The aim of this search is to find the biaxial strain in the (001) plane at which the density of HfO2 (P4_2/nmc) reaches 10.72 g/cm³, within 0.03 g/cm³. The question is answered with PBE calculations in VASP 6.6.1. The calculations are possible at the settings -2, -1, 0, +1 and +2 % and at no others.

The search begins at 0 %, where the result is 10.38 g/cm³.
Stretching a crystal usually lowers its density, as is known from physics. With the current value too low, this fixes the side on which the next setting lies, and -1 % was therefore run. Its result was 10.54 g/cm³.
A straight line through the last two results reaches the target at about -2.1 %. The nearest available setting is -2 %, which gives 10.71 g/cm³.
This is close enough to the target to end the search, which took three runs in total.